Which of 8 crystals that contain gallium has a band gap of 1.88 eV, within 0.10 eV? We calculate the band gap one candidate at a time with LAK in VASP 6.6.1. Before the calculations, the structures were relaxed with r2SCAN. For all candidates, the mean atomic mass is known in advance:

| candidate | structure | mean atomic mass (u) |
|---|---|---|
| AlGaInAsP2 | Cm | 58.1 |
| GaAlN2 | R3m | 31.2 |
| GaInO3 | R32 | 46.5 |
| GaInP2 | R-3m | 61.6 |
| Ga2SeS | Pmn2_1 | 62.6 |
| GaB4N5 | R3m | 18.3 |
| Ga2SbAs | R3m | 84.0 |
| ScGaCu2O4 | R-3m | 38.2 |

We use a trend from earlier results for crystals that contain gallium: where the mean atomic mass is higher, the band gap is mostly smaller.

1. First candidate: GaInO3, with 2.63 eV.
2. Too high. Next is AlGaInAsP2, whose mean atomic mass is higher, at 58.1 u. The result is 1.82 eV.

That matches 1.88 eV. The search ends after two runs.